The minimum direct gap of crystals that contain silicon: a search for a set value

We look for a minimum direct gap of 1.76 eV, within 0.20 eV, among 12 crystals that contain silicon. Each candidate is calculated separately. The method is PBEsol, the program Quantum ESPRESSO. The structures used here come from an earlier relaxation with r2SCAN.

For each candidate we already know the mean atomic mass:

| candidate | mean atomic mass (u) |
|---|---|
| Si2Sn (Imm2) | 58.29 |
| SiO2 (C222_1) | 20.03 |
| HfSiO4 (Cmmm) | 45.10 |
| Hf5SiN8 (F-43m) | 73.76 |
| In2SiGeO7 (Cm) | 40.21 |
| SnSiO4 (Pc) | 35.13 |
| Si2Ge (Imm2) | 42.93 |
| SiO2 (P6_222) | 20.03 |
| SiGe3 (R3m) | 61.49 |
| Mg4HfSiO8 (C2/m) | 30.84 |
| SiGe5N8 (F-43m) | 35.95 |
| Hf3Si3N8 (Imm2) | 52.27 |

Among crystals that contain silicon, a higher mean atomic mass mostly goes with a smaller minimum direct gap. Earlier results show this. It guides our choice.

We start with Mg4HfSiO8. The result is 3.50 eV. This is too high. So we pick a crystal with a higher mean atomic mass: HfSiO4, with 45.10 u. It gives 1.88 eV. This is the crystal we want. It took two runs to find it.